# Tuning the transverse speed of sound of In2O3 (R-3c) through the share of In replaced by Al

For In2O3 (R-3c), the share of In replaced by Al is varied until the transverse speed of sound reaches 2.845 km/s within 0.200 km/s. Each run is a PBE calculation in VASP. No values are stored for settings other than 0, 25, 50, 75 and 100 %.

The first run, at 50 %, gives 3.974 km/s. The value is above the target. With only one run, the direction is not yet known, so 75 % is tried next and gives 4.679 km/s. Following a straight line through the last two points, the target should be reached near 10 %. At 0 %, the closest available setting, the result is 2.929 km/s. Since this lies within the tolerance of the target, no further runs are needed.